We want to find the strain along [0001] under uniaxial stress at which the density of Sc2AlN3 (P-3m1) reaches 4.341 g/cm³, within 0.005 g/cm³. To answer this, we run calculations with PBEsol in VASP. Our runs are limited to the settings -1.6, -0.8, 0, +0.8 and +1.6 %.

We start at 0 % and obtain 4.296 g/cm³. The current value is too low, and stretching a crystal usually lowers its density. The next setting is therefore -0.8 %. It returns 4.319 g/cm³. A straight line through the last two runs reaches the target at about -1.57 %. The nearest available setting is -1.6 %, which gives 4.341 g/cm³. The result falls within the tolerance, so no further run is needed.